Question: at what strain along [110] under uniaxial stress is the uniaxial stress of Ta3Si (Pm-3n) equal to 5.964 GPa, within 0.600 GPa? Method: PBE calculations with VASP. Keep in mind that runs can be done at -3, -1.5, +1.5 and +3 % and nowhere in between.

The search begins at −3 %, which gives −6.009 GPa. Because more stretching needs more tensile stress, a value that is too low points to −1.5 %. That run gives −2.946 GPa. From the last two runs, a linear estimate puts the target at about +2.9 %. At +3 %, the nearest available setting, the result is 5.803 GPa. The result is within the tolerance, so no more runs are needed. The search took three runs.